Crystals of the Cu3Au type: locating a target volume per atom

Among 9 crystals of the Cu3Au type, which has a volume per atom of 16.1 Å³, within 0.6 Å³? We calculate the volume per atom for one candidate after another with TPSS in VASP 6.6.1. The mean atomic mass is already known for each candidate:

| candidate | mean atomic mass (u) |
|---|---|
| AgPb3 | 182 |
| ZnHg3 | 167 |
| NbMo3 | 95 |
| LaSn3 | 124 |
| ZnAg3 | 97 |
| Cu3Ag | 75 |
| TiNi3 | 56 |
| FeNi3 | 58 |
| LaBi3 | 191 |

Among crystals of the Cu3Au type, a higher mean atomic mass mostly goes with a larger volume per atom, according to earlier results. The search uses this rule.

Start with FeNi3. The result is 10.7 Å³. This is too low, so a crystal with a higher mean atomic mass is tried next: NbMo3, whose mean atomic mass is 95 u. It gives 16.5 Å³. This crystal is the one sought, and the search ends.